This entry records a search for the share of Cu replaced by Pt that brings the formation energy of LaCu5 (P6/mmm) to -0.510 eV/atom, with a tolerance of 0.030 eV/atom. Each run uses PBEsol in VASP 6.6.1. Runs can be carried out at 0, 40, 60, 80 and 100 %, and nowhere in between.

The first run, at 80 %, gives -0.684 eV/atom. This is too low, and a single run does not show which way to move, so a second run is made at 40 %. It gives -0.511 eV/atom. This lies within the tolerance, so the search ends here.